The question is simple: for which biaxial strain in its plane does the minimum direct gap of Mg2Cd2I5Cl3 (single layer) come to 2.347 eV, within a margin of 0.020 eV? Calculations with LDA in SIESTA supply the answer. Each structure had first been relaxed with PBEsol, a separate method from that used for the calculations themselves. Only certain settings are open to the calculations here, namely 0, +1, +2 and +4 %.

We begin at 0 %, which yields 2.156 eV.
The search began at an extreme setting, and the result came out too low. That leaves settings on one side only. Trying +2 % next gives 2.279 eV.
Drawing a straight line through the two most recent results puts the target near +3.1 %. We run at +4 %, the closest setting on offer, and get 2.386 eV.
Neither +2 % nor +4 % will do, although the target of 2.347 eV sits between their results. These are neighbouring settings, so nothing in between is available. The best that can be offered is +4 %, at 2.386 eV, while a linear estimate places the ideal setting near +3.3 %.

The table that follows brings together every run mentioned so far, in the order in which it was made.

| strain (%) | minimum direct gap (eV) |
|---|---|
| 0 | 2.156 |
| 2 | 2.279 |
| 4 | 2.386 |